Using PET-OMat-S in UPET, we search for the pressure at which the lattice parameter a of Pb6SeS5 (C2/m) equals 18.375 Å to within 0.020 Å. The only settings at which we can run the calculation are 0, 1, 2 and 4 GPa.

We begin at 0 GPa, where the calculation yields 18.618 Å.

To correct a value that is too high, we use the fact that pressure usually shortens the lattice parameters. It points to 2 GPa as the next setting, for which we find 18.388 Å. Since this is within the tolerance of the target, the search ends at this point.